InAs (zinc blende): setting the heat capacity at 300 K by share of As replaced by N

For InAs (zinc blende), we search for the share of As replaced by N that gives a heat capacity at 300 K of 22.4 J/(K·mol of atoms), with a tolerance of 0.2 J/(K·mol of atoms). The calculations use PBEsol in VASP. Runs can only be done at the following settings: 0, 25, 50, 75 and 100 %.

Starting at 100 %, we obtain 19.7 J/(K·mol of atoms).

The first run used the setting at one end of the range, and its result was too low. That leaves only the settings on one side, so the next run uses 50 %, which gives 22.5 J/(K·mol of atoms).

That is close enough to 22.4 J/(K·mol of atoms), and the search ends after two runs.

Between the runs, an interpolation puts exactly 22.4 J/(K·mol of atoms) at roughly 51.8 %.